Out of 13 crystals of space group Cmcm, we look for one with a formation energy of −2.322 eV/atom, within 0.090 eV/atom, and compute the formation energy one candidate at a time with PBEsol in VASP. We start with what we have, the mean atomic mass of every candidate:

| candidate | mean atomic mass (u) |
|---|---|
| ZrTiGe | 70.6 |
| ScZnPt | 101.8 |
| Pt6Si2Ge | 144.4 |
| Cs2LiTe3 | 109.3 |
| InSb | 118.3 |
| InPO4 | 35.0 |
| Ga2Tl2Te3Se | 126.2 |
| Cu3Ag3Pt | 101.3 |
| SiO2 | 20.0 |
| FeNi6Pt | 75.4 |
| LaMnSi2 | 62.5 |
| BaZnSO | 62.7 |
| NaAsF4 | 29.0 |

For crystals of space group Cmcm, earlier results tell us something useful: when the mean atomic mass is higher, the formation energy is mostly higher too. So we let the mean atomic mass steer the search. We start with LaMnSi2, and its formation energy comes out at −0.654 eV/atom. Since we're above the target, we try SiO2, with its lower mean atomic mass of 20.0 u. It gives −2.875 eV/atom. We take a linear estimate through the last two results: a mean atomic mass of about 30.6 u. The best match left is NaAsF4, at 29.0 u, which gives −2.323 eV/atom. This crystal meets −2.322 eV/atom, and we need to look no further.